**Choosing one of the crystals that contain aluminium by its formation energy**

The question here was which of the 12 crystals that contain aluminium reaches a formation energy of -1.58 eV/atom to within 0.07 eV/atom. I used PBEsol in GPAW 26.7.0 and calculated the candidates one after the other.

The candidates and their known mean atomic mass are given in the following table.

```
candidate   structure  mean atomic mass (u)
Ba3ZrAl2O8         Cm                    49
GaAlAs2          P3m1                    62
TiTa2AlC2    P6_3/mmc                    77
Mn4AlPd2Bi         Cm                    84
ScAlN2           Imma                    25
TiNbAl10         P312                    34
Al4Ni3Ag       P4/mmm                    49
Al3As2N         I-4m2                    41
ScAl5In2N8       P2/m                    33
AlGaAg2S4        Aem2                    55
AlCd2Ru            Pm                    88
Al3NiCuRh        P4mm                    51
```

For crystals that contain aluminium, earlier results suggest that the formation energy is mostly higher when the mean atomic mass is higher. I used this rule to pick candidates.

I started with AlGaAg2S4, which gave -0.58 eV/atom. To bring the result down, I went to ScAl5In2N8, which has a lower mean atomic mass (33 u). Its result was -0.94 eV/atom. Since the result was above the target, I moved to a lower mean atomic mass and tried ScAlN2 (25 u), which gave -1.59 eV/atom. That meets the target of -1.58 eV/atom within the tolerance, so this is the crystal I wanted, found after three runs.